**Reaching a set mean nearest-neighbour distance in In3Cu4Sn (Pmm2) by changing the share of Cu replaced by Ag**

For In3Cu4Sn (Pmm2), which share of Cu replaced by Ag brings the mean nearest-neighbour distance to 2.8756 Å, within 0.0100 Å? We calculate it with PBE, using VASP 6.6.1. The settings we can actually compute are 0, 25, 50, 75 and 100 %, and no others.

We start at 25 % and get 2.6962 Å. Too low, and with a single point the direction is unclear. A second run at 0 % gives 2.6582 Å. Wrong direction. We switch to 50 % on the other side and get 2.7696 Å. Fit a straight line to the last two results and the target lands at roughly 98 %. At 100 %, the nearest setting, we get 2.8778 Å. That lands within the tolerance around the target 2.8756 Å, and we stop.